We look for the biaxial strain in the (0001) plane at which VInB2O6 (R-3) has a volume per atom of 10.206 Å³. A difference of 0.020 Å³ is allowed. The runs use PBE in VASP. The available settings are -2.4, -1.2, 0, +1.2 and +2.4 %. Runs at any other setting are not possible.

At +1.2 %, the first run gives 10.135 Å³. So far the result is too low. Because stretching a crystal usually gives it more volume, the next setting is +2.4 %. It gives 10.252 Å³. There is no setting between +1.2 % and +2.4 %. The target, 10.206 Å³, falls between their results, but neither is close enough. The best we can do is +2.4 %, which gives 10.252 Å³. If the value changed linearly between the two, it would reach the target at about +1.9 %.